For Fe5Co3 (Cmmm), an in-plane stress of −6.0 GPa is wanted, with a tolerance of 0.5 GPa. The biaxial strain in the (001) plane is changed from run to run, and the in-plane stress is calculated each time with MEAM in LAMMPS. Runs are restricted to a fixed set of settings, namely -1.5, -0.75, +0.75 and +1.5 %.

The search is started at −0.75 %, where −2.7 GPa is obtained.

A value that is too high has been obtained. As more stretching needs more tensile stress, the next run is made at −1.5 %. This run yields −5.7 GPa. The result is close enough to the target, −6.0 GPa, and no further runs are needed. In total, two runs were made.